The task: among 9 crystals that contain platinum, find a crystal with a maximum atomic spin moment of 1.98 μB, within 0.10 μB. Quantum ESPRESSO with WC calculates one candidate after another.

For each candidate, the volume per atom is already known from earlier calculations:

| candidate | volume per atom (Å³) |
|---|---|
| VPtSi (half-Heusler) | 16.0 |
| NiPt (P4/mmm) | 12.9 |
| Ni2Pt (CdI2 type) | 12.4 |
| NiPt (R-3m) | 13.1 |
| MnPt (CsCl type) | 14.6 |
| FePt3 (Cu3Au type) | 14.5 |
| CoNiPtRu (Pmmm) | 12.5 |
| CoPt (R-3m) | 13.1 |
| CoPt (CsCl type) | 13.2 |

Earlier results for crystals that contain platinum show that those with a larger volume per atom mostly have a larger maximum atomic spin moment, and this guides the choice of the next candidate. We begin with Ni2Pt and obtain 0.76 μB. Too low, so we pick a crystal with a larger volume per atom, namely CoPt (CsCl type) at 13.2 Å³. It yields 2.00 μB. So the search ends here, with the crystal it looks for.